Among 13 films with (110) faces, one with an electron affinity of 2.025 eV within 0.100 eV is the goal. We compute the electron affinity candidate by candidate with PBEsol in GPAW.

Earlier calculations supply the band gap for all candidates, and the table below lists them.

```
candidate	crystal structure	film	band gap (eV)
GeSe2(110)	I-42d	8.1 Å	1.455
TlCuSe2(110)	I-42d	8.3 Å	0.196
CdGeAs2(110)	I-42d	4.2 Å	0.970
CsSrCl3(110)	Cmcm	12.4 Å	4.724
AlSb(110)	zinc blende	19.6 Å	0.571
GeSnTe2(110)	P4/mmm	12.2 Å	0.325
BaTe(110)	–	10 Å, Ba at the surface	1.470
Cs5I2Cl3(110)	–	14 Å, I at the surface	3.306
In3As2P(110)	C222_1	5.7 Å	1.203
InCuTe2(110)	I-42d	4.4 Å	0.952
Li3Sb(110)	Fm-3m	4.6 Å	0.525
NaNO2(110)	Imm2	14.8 Å	2.388
AlInP2(110)	I-42d	6.0 Å	0.682
```

Among films with (110) faces, a larger band gap mostly goes with a smaller electron affinity, as earlier results show. The search uses this to pick candidates. First in line is GeSe2(110), with a calculated electron affinity of 4.583 eV. Since the value is too high, the search moves to CsSrCl3(110), whose band gap is larger at 4.724 eV. Its result is 1.972 eV. This matches the target of 2.025 eV, and the search stops after two runs.